### Looking through crystals that contain copper for a set value of mean nearest-neighbour distance

Using SevenNet-0 in SevenNet, we go through 12 crystals that contain copper one at a time, looking for a mean nearest-neighbour distance of 2.58 Å within 0.03 Å. For each candidate we already know the mean atomic mass, shown in the table below.

| candidate | structure | mean atomic mass (u) |
|---|---|---|
| CuSbTe2 | R-3m | 110 |
| Ga4NiCu4Pt | P4mm | 79 |
| AlCuAg | P3m1 | 66 |
| CuIrWMo | Pmm2 | 134 |
| MgCd2Cu3P4 | P-42m | 56 |
| NbCu | R-3m | 78 |
| SrTiCuO4 | I4mm | 38 |
| LiCuCl2 | R-3m | 35 |
| InCu4Ag | F-43m | 79 |
| GaCuO2 | P6_3/mmc | 41 |
| CaYCuAgO5 | P4mm | 42 |
| NbCuO3 | R3c | 41 |

The choice is guided by earlier results for crystals that contain copper, in which those with a higher mean atomic mass mostly have a larger mean nearest-neighbour distance.

We begin with MgCd2Cu3P4, which gives 2.45 Å.

The value is too low. Going to a higher mean atomic mass, the next candidate is AlCuAg at 66 u, giving 2.60 Å.

This is the crystal we were looking for, found after two runs.